Calculations with optB88-vdW, run in VASP, are used here to find which of 12 crystals of space group Cm that contain oxygen has an effective electron mass of 2.190 mₑ, within a tolerance of 0.080 mₑ, testing one candidate at a time. Before these calculations, each structure was relaxed with another method, r2SCAN. Earlier calculations already provide the band gap of each candidate, as listed below.

| candidate | band gap (eV) |
|---|---|
| NbAl2SbO8 | 3.06 |
| Al2GaInO6 | 2.24 |
| La2SiGeO7 | 4.32 |
| Sc2SiGeO7 | 4.44 |
| Y2HfTiO7 | 2.77 |
| Ga2SiGeO7 | 2.93 |
| ScInO3 | 2.49 |
| NbIn2SbO8 | 1.91 |
| Sc2AlGaO6 | 2.80 |
| In2SiGeO7 | 2.57 |
| ScAl2InO6 | 2.76 |
| Al2SiGeO7 | 3.90 |

The choice of candidates is guided by what earlier results show for crystals of space group Cm that contain oxygen: a larger band gap usually comes with a larger effective electron mass. Starting with ScAl2InO6, we find an effective electron mass of 0.395 mₑ. Too low, so we move to a larger band gap. The choice is Sc2SiGeO7, whose band gap is 4.44 eV, and its result is 2.207 mₑ. This result is within the tolerance, and so this crystal is the answer to the search.